### Tuning the mean nearest-neighbour distance of Na2LiSc3S6 (P2/m) by pressure

The question here is which pressure gives Na2LiSc3S6 (P2/m) a mean nearest-neighbour distance of 2.4288 Å, within 0.0060 Å, and we settled it with PBE calculations in VASP 6.6.1. Calculations are available only at 0, 5, 10 and 20 GPa, so the answer is limited to these settings.

We started at 0 GPa, which gives 2.5559 Å. Given that pressure usually brings the atoms closer together, a value that is too high points toward 10 GPa, and the run there gave 2.4867 Å. From a straight line through the two latest points, the target should lie at about 18.4 GPa. The closest setting, 20 GPa, gives 2.4293 Å. The result falls within the tolerance, so no further runs are needed. In total the search took three runs.